### Matching a required density of states at the Fermi level within crystals of space group I-4m2

The density of states at the Fermi level is to be calculated, candidate by candidate, for 8 crystals of space group I-4m2 until one matches 0.62 states/eV per atom within 0.02 states/eV per atom. All runs use PBEsol in Quantum ESPRESSO.

Earlier calculations give the volume per atom of each candidate:

| candidate | volume per atom (Å³) |
|---|---|
| Mg2BiSbN4 | 12.4 |
| Mg2VBiN4 | 11.1 |
| Mg2NbBiN4 | 12.0 |
| TaAl2Cu | 14.8 |
| Mg2TaBiN4 | 12.0 |
| TaAl2Ni | 14.4 |
| TaAl2Co | 14.1 |
| TaAl2Ir | 15.1 |

Among crystals of space group I-4m2, previous calculations indicate that those with a larger volume per atom tend to have a higher density of states at the Fermi level. The search uses this trend.

For TaAl2Ni, the first candidate, the density of states at the Fermi level comes out as 0.74 states/eV per atom. Too high: the next candidate needs a smaller volume per atom. Mg2BiSbN4, at 12.4 Å³, yields 0.18 states/eV per atom. From a straight line through the latest two points, the target corresponds to a volume per atom of about 14.0 Å³. We calculate TaAl2Co (14.1 Å³), the closest match, and obtain 0.61 states/eV per atom. This crystal meets the target of 0.62 states/eV per atom within the tolerance, so the search stops here.